The question is at which biaxial strain in the (001) plane the density of LaMg (CsCl type) reaches 4.423 g/cm³, within 0.005 g/cm³. This can be answered with calculations using PBE in the unnamed plane-wave code. Runs can be set up at -3, -2, -1 and 0 %, but not at any setting other than these.

The first calculation is at -3 % and yields 4.455 g/cm³. So far the result is too high, and because stretching a crystal usually lowers its density, the search moves to -2 %. That run gives 4.424 g/cm³. That counts as a match for the target, and the search is finished after two runs.